# Going through crystals of space group P4/nmm for one with the wanted longitudinal speed of sound

Task: among 11 crystals of space group P4/nmm, find one with a longitudinal speed of sound of 6.597 km/s to within 0.100 km/s. Candidates are calculated one after another with PET-OMAD-S in UPET. Below is the mean nearest-neighbour distance per candidate, as found in earlier calculations.

```
candidate  mean nearest-neighbour distance (Å)
NaLiS                                    2.562
NaLiSe                                   2.688
HfTiN2                                   2.099
TaNbN                                    2.197
NaZnP                                    2.640
TiMo2N                                   2.194
Mg2Ge                                    2.700
NaLiTe                                   2.900
VRuN                                     2.008
TaWN                                     2.183
HfAg                                     2.855
```

Earlier results for crystals of space group P4/nmm show that those with a larger mean nearest-neighbour distance mostly have a lower longitudinal speed of sound, which helps pick the next candidate.

First candidate: NaLiTe, with a longitudinal speed of sound of 3.472 km/s. Too low, so we chose HfTiN2, with a smaller mean nearest-neighbour distance of 2.099 Å. It gives 6.654 km/s. That matches 6.597 km/s within the tolerance, so this is our crystal.